### The biaxial strain in the (001) plane at which Pt5Se4 (P2_1/c) reaches the wanted density

For Pt5Se4 (P2_1/c), we want a density of 13.06 g/cm³ (within 0.03 g/cm³) and ask which biaxial strain in the (001) plane gives it. Calculations with r2SCAN in VASP were used to find out. Our choice was restricted to the settings we could actually run, which were -4.5, -3, -1.5 and 0 %.

The first run, at 0 %, gives 12.68 g/cm³.

Our current value is too low. From physics we expect that stretching a crystal usually lowers its density. Following that, we chose -3 %, and it gave 13.07 g/cm³. This is close enough to 13.06 g/cm³, and we are done after two runs.